Which of 12 crystals with the cubic perovskite structure has a shear modulus of 87 GPa, within 4 GPa? We answer this by calculating the shear modulus of one candidate after another with MACE-MPA-0 in MACE.

For each candidate, the mean nearest-neighbour distance from earlier calculations is given below.

\begin{tabular}{lr}
\hline
candidate & mean nearest-neighbour distance (Å) \\
\hline
SrSnO3 & 2.225 \\
SrSiO3 & 1.999 \\
RbMnF3 & 2.345 \\
CsSbO3 & 2.268 \\
AlInO3 & 2.022 \\
AlBiO3 & 2.061 \\
CaHfO3 & 2.221 \\
TiInO3 & 2.132 \\
SrTaO3 & 2.199 \\
SrGeO3 & 2.087 \\
CaTiO3 & 2.105 \\
KPbCl3 & 3.088 \\
\hline
\end{tabular}

Among crystals with the cubic perovskite structure, a larger mean nearest-neighbour distance mostly goes with a lower shear modulus, according to earlier results. The search uses this trend.

We start with AlBiO3, which gives 103 GPa.

To lower the result, we select CaHfO3, with a larger mean nearest-neighbour distance of 2.221 Å. Its value is 88 GPa.

This crystal is therefore the one sought, found after two runs.